To find the biaxial strain in the (001) plane that brings the in-plane stress of B4PN3 (Cm) to -11.4 GPa (within 1.0 GPa), I ran a series of r2SCAN calculations with VASP. You can't pick an arbitrary value here. Runs are possible only at -1.5, -0.75, +0.75 and +1.5 %.

The run at +0.75 % is the starting point, and it yields 4.9 GPa. The value so far is too high. Since more stretching needs more tensile stress, the next setting to try is -0.75 %, and that gives -5.2 GPa.

A linear estimate from the last two runs says about -1.67 %. So the next run is at -1.5 %, the nearest available, giving -10.7 GPa. The result is within the tolerance around the target, which ends the search after three runs.